We have 11 crystals of space group C2/m and want the one whose mean nearest-neighbour distance is 2.3333 Å, give or take 0.0300 Å. Each candidate is calculated separately with PBE in GPAW.

Here are the candidates with their mean atomic mass, which is known beforehand.

\begin{tabular}{lr}
\hline
candidate & mean atomic mass (u) \\
\hline
TaReSi4 & 80 \\
TaNb3C2N2 & 64 \\
HfNb2C3 & 67 \\
WAs2 & 111 \\
Ga4GeS8 & 47 \\
BiSbTe2S & 124 \\
LaYCo4P4 & 59 \\
SiGeC & 38 \\
Co3Cu & 60 \\
Si3GeO8 & 24 \\
CoNi3Si8 & 38 \\
\hline
\end{tabular}

Earlier results for crystals of space group C2/m show that those with a higher mean atomic mass mostly have a larger mean nearest-neighbour distance. That is a useful guide when choosing the next candidate. I started with WAs2, which gives 2.5681 Å. We are above the target, so I chose TaReSi4, which has a lower mean atomic mass (80 u). The calculation gives 2.6373 Å. So TaReSi4 didn't follow the trend. Its result is further off, and the mean atomic mass is evidently not all that counts. To bring the value down, the next candidate needs a lower mean atomic mass. That is Ga4GeS8, with 47 u, which gives 2.3294 Å. So this crystal is the one, found after three runs.